Screening crystals that contain indium for a chosen minimum direct gap

Which of these 12 crystals that contain indium has a minimum direct gap of 0.78 eV, within 0.06 eV? To answer that, the candidates were calculated one at a time with r2SCAN in VASP. The structures were not relaxed with the same method. That step had been done with PBE+D3(BJ) beforehand.

The mean atomic mass of every candidate was known beforehand. Here it is:

```
candidate           mean atomic mass (u)
InSb3Se6 (R3m)                     95.39
LiInPI (R3m)                       69.91
LiInPCl (R3m)                      47.05
In4Se3S (R3m)                      91.03
GaIn3TeSe3 (P3m1)                  97.34
AlGaIn4Se3S3 (Cm)                  74.09
In2Sb2Te3Se3 (R3m)                109.29
InSe (P-6m2)                       96.90
In4Te2SeS (P3m1)                  103.19
LiInPBr (R3m)                      58.16
In2SeS (P3m1)                      85.17
GaInTeSe (Cm)                      97.78
```

Among crystals that contain indium, a higher mean atomic mass has mostly gone with a smaller minimum direct gap in earlier results. I used that to guide the choice. For the first run I took In2Sb2Te3Se3, and the result is 0.33 eV. Since the value falls short, the next candidate is InSb3Se6, whose mean atomic mass of 95.39 u is lower. The result is 0.24 eV. This time the rule of thumb failed: InSb3Se6 ended up further from the target. Clearly there is more to it than the mean atomic mass, but the search continues. Since the value falls short, the next candidate is AlGaIn4Se3S3, whose mean atomic mass of 74.09 u is lower. The result is 1.74 eV. A linear estimate from the last two runs gives a mean atomic mass of roughly 87.72 u. The nearest crystal still available is In2SeS (85.17 u), with a result of 0.87 eV. The last two results, joined by a straight line, reach the target at a mean atomic mass near 86.32 u. In4Se3S is the nearest remaining candidate, at 91.03 u, and comes out at 0.77 eV. This is close enough to the target of 0.78 eV, so the search ends here, after five runs.